**Target minimum direct gap for ScAlInN3 (P3m1): search over the strain along [0001] under uniaxial stress**

Sought is the strain along [0001] under uniaxial stress at which ScAlInN3 (P3m1) has a minimum direct gap of 2.141 eV (within 0.020 eV). Calculations with PBEsol in Quantum ESPRESSO 7.5 are used for this. Runs may be carried out at 0, +1, +2 and +3 %, and at no other settings.

A starting run at 0 % yields 2.192 eV. Too high a value was returned by the first run, made at an extreme setting. This left settings on a single side, of which +2 % was taken next. It gave 2.031 eV. Linear estimation from the last two runs points to about +0.6 %, so +1 % is used as the nearest setting. This yields 2.112 eV. No available setting gives a result within the tolerance. The target of 2.141 eV lies between the results for the neighbouring settings 0 % and +1 %, but neither result is close enough. The closest is +1 %, with 2.112 eV. A straight line between the two results reaches 2.141 eV at about +0.6 %.